The aim is the pressure at which the Fermi velocity of NbAu2 (P6/mmm) comes to 6.58 ×10⁵ m/s, within 0.02 ×10⁵ m/s. The runs use r2SCAN in GPAW. The accessible settings are limited to 0, 4, 8 and 12 GPa.

Starting at 0 GPa, the value is 6.44 ×10⁵ m/s. The opening run, at an extreme setting, gave too low a value. That leaves settings on a single side. Next is 8 GPa, with a result of 6.72 ×10⁵ m/s. The linear estimate from the last two runs is about 4.0 GPa. The closest setting available is 4 GPa, which gives 6.58 ×10⁵ m/s. This is within the tolerance, so the search ends.